Screening crystals of 5 elements by effective hole mass

Among 12 crystals of 5 elements, one with an effective hole mass of 2.29 mₑ is sought, within 0.10 mₑ. The effective hole mass comes from r2SCAN+D3(BJ) runs in the unnamed code, one candidate after the other.

The table lists the band gap of each candidate, taken from earlier calculations.

```
candidate      structure  band gap (eV)
Al3In3SbAs3P2       P31m          1.271
Al3GaGeSb2Te          Cm          1.018
PH2SeC8F3            P-1          1.511
MgTiZnSnO6            R3          3.312
H3C4S2NO             P-1          1.299
CuH12C4I2N20        P4nc          1.070
BeCu2GeTeSe3          P1          0.415
GaAg2BSe3S            P1          1.664
H2C9S2I2N2           P-1          1.544
AlGa2Tl3TeSe5         Cm          0.674
ZnH10C10N2F4      P2_1/c          2.904
BaSrZn2S2O2         Amm2          2.775
```

Earlier results for crystals of 5 elements suggest that a larger band gap usually comes with a larger effective hole mass. The search uses this.

1. The search starts with BeCu2GeTeSe3, which gives 0.23 mₑ.
2. Too low. Next comes H2C9S2I2N2, with a larger band gap of 1.544 eV. Result: 4.04 mₑ.
3. A straight line through the last two results puts the target at a band gap of about 1.025 eV. Al3GaGeSb2Te comes nearest among those left, at 1.018 eV, and gives 0.20 mₑ.
4. Linear estimate: a band gap of about 1.304 eV. Nearest remaining candidate: H3C4S2NO, at 1.299 eV. Result: 0.83 mₑ.
5. Below the target. PH2SeC8F3 has a larger band gap, 1.511 eV, and gives 2.34 mₑ.

That matches 2.29 mₑ within the tolerance. The search stops after five runs.